Searching crystals with the zinc-blende structure for a chosen lattice parameter a

The aim was to find, among 9 crystals with the zinc-blende structure, one whose lattice parameter a is 5.445 Å to within 0.030 Å, calculating candidates one after another with CHGNet 0.3.0+D3(BJ) in the chgnet package.

The candidates and their known mean atomic mass are as follows.

```
candidate  mean atomic mass (u)
GaP                          50
ZnSe                         72
AlN                          20
GaAs                         72
ZnTe                         96
AlP                          29
AlAs                         51
InAs                         95
AlSb                         74
```

Earlier results for crystals with the zinc-blende structure show that those with a higher mean atomic mass mostly have a larger lattice parameter a, which guides the choice among these candidates.

Starting with ZnSe, we obtain 5.659 Å. The value is above the target, and the next candidate therefore has a lower mean atomic mass. For AlAs, with 51 u, the result is 5.648 Å. Too high, so a lower mean atomic mass was needed next. GaP, with a mean atomic mass of 50 u, yields 5.442 Å. The target, 5.445 Å, is thus matched within the tolerance, and the search ends with this crystal after three runs.